Calculations with LDA in GPAW 26.7.0 were used to determine the biaxial strain in the (0001) plane for which Hf3VS8 (P-3m1) reaches a maximum atomic spin moment of 1.219 μB, within 0.009 μB. Before the calculations, the structures were relaxed with a different method, rVV10. Calculations are available only at -2, -1, 0, +1 and +2 %, so the answer is limited to these settings.

Starting at 0 %, we obtain 1.112 μB. As the result is too low and the direction is not yet known, a second run at +1 % followed, giving 1.166 μB. From a straight line through the two latest points, the target should lie at about +2.0 %. The closest setting, +2 %, gives 1.213 μB. With 1.213 μB at +2 %, the target of 1.219 μB is met, and the search ends after three runs.